The search looks among 12 crystals of space group P3m1 that contain phosphorus for one with a minimum optical phonon frequency of 40.7 cm⁻¹ ± 6.0 cm⁻¹. Candidates are calculated one by one with PET-MAD-S 1.6 in UPET. Known values of mean atomic mass for all candidates:

```
candidate	mean atomic mass (u)
AlGa3In2P6	54.30
Al6AsP5	32.64
AlBP2	24.93
AlGa2As2P	57.87
B2SbP	43.59
B3P2N	18.06
HfTiPC	67.34
Ga2SbP	73.05
Al2SbP	51.67
Al2BAsP2	33.61
In2SbP	95.59
B3AsPN	25.39
```

Earlier results for crystals of space group P3m1 that contain phosphorus show that those with a higher mean atomic mass mostly have a lower minimum optical phonon frequency. This guides the choice of candidates.

The search begins with HfTiPC, which gives 179.7 cm⁻¹. Too high. Next is In2SbP, whose mean atomic mass is higher at 95.59 u. Result: 42.1 cm⁻¹. The search therefore ends: this is the crystal sought.